## The strain along [0001] under uniaxial stress at which InAg (P3m1) reaches a desired Fermi velocity

To find where the Fermi velocity of InAg (P3m1) comes to 9.781 ×10⁵ m/s, within 0.006 ×10⁵ m/s, we vary the strain along [0001] under uniaxial stress and calculate each setting with SCAN in VASP 6.6.1. We can compute the crystal only at -0.8, 0, +0.8 and +1.6 %.

We start at 0 % and obtain 9.868 ×10⁵ m/s. Too high. To find the direction, we add a run at +0.8 % and obtain 9.804 ×10⁵ m/s.

Still short of the target, we push on to +1.6 %, which returns 9.784 ×10⁵ m/s. The value falls inside the tolerance around the target, which ends the search after three runs.